Goal: find the biaxial strain in the (0001) plane at which the volume per atom of AlP (NiAs type) is 15.86 Å³, give or take 0.02 Å³. The calculations are done with r2SCAN in the unnamed plane-wave code. Only a fixed set of settings is available for runs, namely -0.5, 0, +0.5 and +1 %.

We start at +1 % and get 16.22 Å³.

Given that stretching a crystal usually gives it more volume, and with the last value too high, the search moves on to 0 %. That run gives 15.99 Å³.

A linear estimate from the last two runs gives about -0.57 %. The nearest setting we can use is -0.5 %, and it gives 15.87 Å³.

This is close enough to 15.86 Å³: -0.5 % gives 15.87 Å³. That makes three runs altogether.